B2AsN (P-4m2): adjusting biaxial strain in the (001) plane to reach a chosen elastic constant C44

We determine the biaxial strain in the (001) plane for which the elastic constant C44 of B2AsN (P-4m2) equals 204.25 GPa within 2.00 GPa, and we do so by running PBEsol calculations in Quantum ESPRESSO. For this question, the available settings are -2, -1, 0, +1 and +2 %, and we cannot compute any values in between.

At 0 %, our first run yields 197.63 GPa.
This is too low, and one run does not show which way to move, so we make a second run at +2 %. It gives 174.73 GPa.
The last two runs suggest, by a straight line, that the target lies at about −0.6 %. We therefore run at −1 %, the closest available choice, and get 205.62 GPa.
This meets the target of 204.25 GPa within the tolerance, and the search finishes after three runs.